The question was at which biaxial strain in the (001) plane the density of MnSeO4 (Cmcm) would come to 4.255 g/cm³, with a tolerance of 0.004 g/cm³. Calculations with r2SCAN in VASP were used to answer it. Only the settings -2.25, -1.5, -0.75 and 0 % were accessible to the calculations.

At -1.5 %, the first calculation gave 4.224 g/cm³. So far the value had been too low. It is established that stretching a crystal usually lowers its density, so -2.25 % was chosen for the next run, and it gave 4.254 g/cm³. With this result inside the tolerance, the search was complete after two runs.